### Biaxial strain in the (0001) plane needed for a given phonon-limited hole mobility at 300 K in the strained plane in Zn2SeS (P3m1)

Which biaxial strain in the (0001) plane gives Zn2SeS (P3m1) a phonon-limited hole mobility at 300 K in the strained plane of 91.87 cm²/(V s), within 1.00 cm²/(V s)? Runs with PBEsol in Quantum ESPRESSO 7.5 settle it. The mobility also draws on other calculations: HSE06 bands from VASP, and GGA electron–phonon couplings from Quantum ESPRESSO. Runs are possible only at the following settings: -0.8, 0, +0.8 and +1.6 %.

At −0.8 % the result is 110.90 cm²/(V s). Starting at the extreme setting left a value that is too high. Every remaining setting lies on one side. The next run uses 0 % and gives 100.84 cm²/(V s). The last two results, joined by a straight line, hit the target at about +0.71 %. A run at +0.8 %, the nearest setting, gives 91.80 cm²/(V s). This is within the tolerance of the target, so the search ends.

The runs, in the order in which they were carried out, are as follows.

\begin{tabular}{lr}
\hline
strain (\%) & phonon-limited hole mobility at 300 K in the strained plane (cm²/(V s)) \\
\hline
-0.8 & 110.90 \\
0 & 100.84 \\
0.8 & 91.80 \\
\hline
\end{tabular}